Among 15 point defects in crystals that contain antimony, the aim is one with a substitution energy of 4.18 eV, within 0.08 eV. Candidates are calculated one after another with PBE+D3(BJ) in VASP 6.6.1.

For each candidate, the distance to the site's neighbours is known from previous calculations:

| candidate | crystal structure | defect | mean distance to neighbours (Å) |
|---|---|---|---|
| Sb4Te5Se | R-3m | Zn-doped, cell of 30 atoms | 2.896 |
| Sb2Te3 | R-3m | As-doped, cell of 35 atoms | 2.958 |
| BiSbSe3 | R3m | Ge-doped, cell of 35 atoms | 2.814 |
| Sb2Te2S | P3m1 | Se-doped, cell of 45 atoms | 2.844 |
| BiSbTe2Se | R3m | P-doped, cell of 35 atoms | 2.911 |
| BiSbTe2S | R3m | Pb-doped, cell of 35 atoms | 3.058 |
| Sb2S3 | R-3m | Se-doped, cell of 35 atoms | 2.786 |
| Bi3Sb3Te5Se4 | Cm | S-doped, cell of 30 atoms | 3.020 |
| InSbTe2Se | R3m | I-doped, cell of 35 atoms | 3.274 |
| SbSBr | Pnma | As-doped, cell of 24 atoms | 2.728 |
| Sb4Te3Se3 | P-1 | Sn-doped, cell of 30 atoms | 3.011 |
| Sb3TeSe2 | P-3m1 | S-doped, cell of 48 atoms | 3.002 |
| Sb2TeSe2 | R-3m | As-doped, cell of 35 atoms | 2.939 |
| Sb2O5 | Cmcm | N-doped, cell of 42 atoms | 2.098 |
| Sb4SeS5 | Cm | Pb-doped, cell of 30 atoms | 2.928 |

For point defects in crystals that contain antimony, earlier results show a lower substitution energy mostly in those with a larger distance to the site's neighbours. The search follows this.

The search begins with As-doped SbSBr, whose substitution energy is 1.85 eV.

The value is too low, so a smaller distance to the site's neighbours is needed. N-doped Sb2O5, at 2.098 Å, gives 4.18 eV.

This is the crystal in question. The search is finished after two runs.